Tuning the mean nearest-neighbour distance of CsPbBr3 (Pnma) through the share of Br replaced by Cl

To find the share of Br replaced by Cl at which CsPbBr3 (Pnma) attains a mean nearest-neighbour distance of 3.0748 Å, within 0.0040 Å, we performed a series of PBEsol calculations with GPAW. Since runs are possible only at 0, 8.3, 66.7, 91.7 and 100 %, the answer is restricted to these values.

The first calculation, at 91.7 %, gives 2.9463 Å. The result lies below the target. Because one run alone does not indicate the direction of change, we carried out a second calculation at 66.7 %, which yields 2.9745 Å. The direction of the last step was correct, but its size was insufficient. A run further along, at 8.3 %, gives 3.0761 Å. This is close enough to the target of 3.0748 Å to fall within the tolerance, which ended the search.